Which of 9 crystals that contain cadmium has a volume per atom of 27.9 Å³, within 0.3 Å³? The volume per atom is calculated for one candidate at a time, with LDA in SIESTA 5.4.2. All candidates have a known mean atomic mass. The table gives these values.

```
candidate  structure  mean atomic mass (u)
InCdSbS          R3m                  95.3
MgCdSn2O4         Pm                  54.8
Cd4Te2SeS       P3m1                 102.0
Cd8Se5S3        P2/m                  86.9
Cd3SeS2         P3m1                  80.1
Cd4HgSe5       I-4m2                 104.5
Cd3Te2Se        Imm2                 111.9
Cd2PbSeS2       P3m1                  95.9
MgCdSeS         P3m1                  61.9
```

Among crystals that contain cadmium, a higher mean atomic mass mostly goes with a larger volume per atom. This follows from earlier results and guides the search. First, MgCdSn2O4 is calculated. The result is 16.0 Å³. This is too low, so the next candidate has a higher mean atomic mass: Cd4Te2SeS, with 102.0 u. It gives 29.6 Å³. The last two results, on a straight line, put the target near 96.1 u in mean atomic mass. The nearest remaining candidate, Cd2PbSeS2 (95.9 u), gives 27.8 Å³. This crystal meets the target. The search took three runs.